The task is to find the thickness of a film with (11-20) faces at which MgZn3Se2S2 (P3m1) has an electron affinity of 3.78 eV, to within 0.02 eV. I use PW91 in GPAW 26.7.0 for the runs. I took the structures from an earlier relaxation with PBE. The available settings are 4, 6, 8 and 10 Å. I cannot run the calculation at any other value.

The run at 4 Å comes first and gives 3.15 eV. Because the first run, at the end of the range, gave a value that was too low, I could only move in one direction. I chose 6 Å and obtained 3.63 eV. The change helped but not enough. Going on to 8 Å, I get 3.74 eV. The direction was right, but the step fell short, so the next run is at 10 Å. It yields 3.79 eV. The search is complete after four runs, as the result falls within the tolerance.

Below is the full list of runs described above, from first to last.

```json
[
  {"thickness (Å)": 4, "electron affinity (eV)": 3.15},
  {"thickness (Å)": 6, "electron affinity (eV)": 3.63},
  {"thickness (Å)": 8, "electron affinity (eV)": 3.74},
  {"thickness (Å)": 10, "electron affinity (eV)": 3.79}
]
```